We sought the share of Ti replaced by Zr at which the mean nearest-neighbour distance of SrTiO3 (cubic perovskite) reaches 2.1689 Å, within 0.0060 Å. The mean nearest-neighbour distance was calculated with PBE in VASP 6.6.1. Only 0, 25, 50, 75 and 100 % are available as settings for the runs.

At 100 %, the result is 2.2604 Å.

The first run, at one end of the range of settings, gave a value above the target. All remaining settings lay on one side of it. We therefore ran 50 % next, which gave 2.1659 Å. This lies within the tolerance, which ends the search after two runs.